Using the biaxial strain in the (001) plane to bring the density of KMgF3 (cubic perovskite) to a chosen value

The question was at which biaxial strain in the (001) plane the density of KMgF3 (cubic perovskite) would reach 2.951 g/cm³, within 0.007 g/cm³, and we answered it with PET-OMat-S calculations in UPET 0.3.1. Only the settings -1.6, -0.8, 0, +0.8 and +1.6 % are admissible for the calculations.

We opened with a run at 0 %. It returned 3.003 g/cm³.

At this point the value was too high. We knew that stretching a crystal usually lowers its density, so we moved to +1.6 %, which gave 2.938 g/cm³.

The target lay between the results at 0 % and +1.6 %, so the next run was at +0.8 %, between the two. It gave 2.971 g/cm³.

In the end no setting worked. The target of 2.951 g/cm³ lay between the results for +0.8 % and +1.6 %, which were neighbours, but neither result fell within the tolerance. The closer one was +1.6 %, with 2.938 g/cm³. A straight line between the two results reached the target at about +1.28 %.